**The volume per atom across crystals of space group P1 and the choice of a candidate**

In this protocol the volume per atom of 10 crystals of space group P1 is calculated one crystal after the other with PBE in VASP 6.6.1 until one of them reaches 15.51 Å³ within 0.80 Å³. Already available for every candidate is the mean atomic mass, listed in the following table.

```
candidate	mean atomic mass (u)
Al3BiO3	48
Al2Ga2TlB5Sb10	83
AlO2	20
Zn2BeTe3	87
MgZn2Te3	90
NaLaMnMoO6	41
BaS	85
Li2H	5
Be2H3	4
Pr4O	116
```

In earlier results for crystals of space group P1, those with a higher mean atomic mass have mostly shown a larger volume per atom too, and the selection of candidates relies on this.

1. The first candidate is Zn2BeTe3, for which the volume per atom comes out as 27.06 Å³.
2. Because the last result is too high, we move to NaLaMnMoO6, whose mean atomic mass of 41 u is lower. The calculation yields 14.87 Å³.

This lies within the tolerance around the target of 15.51 Å³, so this crystal is the one sought, found after two runs.